Calculations with r2SCAN in GPAW 26.7.0 are used to determine the pressure at which the effective hole mass of LaYIn2O6 (P3m1) equals 5.2 mₑ, within 0.2 mₑ. Only a limited set of settings is available for the calculations, namely 0, 3, 6 and 9 GPa.

A starting value of 5.5 mₑ is obtained at 0 GPa. A result that is too high was obtained at the extreme setting used first. Hence only the settings on the remaining side need be considered. With 6 GPa, the value 4.1 mₑ is found. The results at 0 GPa and 6 GPa bracket the target. A run is therefore made at 3 GPa, between the two, and 4.6 mₑ is found. The search is ended without success. Although 5.2 mₑ is bracketed by the results for 0 GPa and 3 GPa, both lie outside the tolerance. The best available setting is 0 GPa, with 5.5 mₑ, while interpolation suggests that the target would be reached at about 1.0 GPa.